This search looked for the pressure that brought the lattice parameter a of NiCu3Ag2Sn2 (R3m) to 4.418 Å, within 0.003 Å, using PBE calculations in VASP. The calculations could be set up only at the following settings: 0, 1.5, 3 and 4.5 GPa.

The search began at 0 GPa, which gave 4.470 Å. The last value was too high. The next setting, 3 GPa, was taken from the side indicated by the fact that pressure usually shortens the lattice parameters, and the run gave 4.434 Å. A linear estimate from the last two runs put the target at about 4.3 GPa, so the next run was at 4.5 GPa, the closest setting available. It gave 4.418 Å. Since this lay within the tolerance, the search was complete.

Every run mentioned above appears in the table below, in the order it was made.

| pressure (GPa) | a (Å) |
|---|---|
| 0 | 4.470 |
| 3 | 4.434 |
| 4.5 | 4.418 |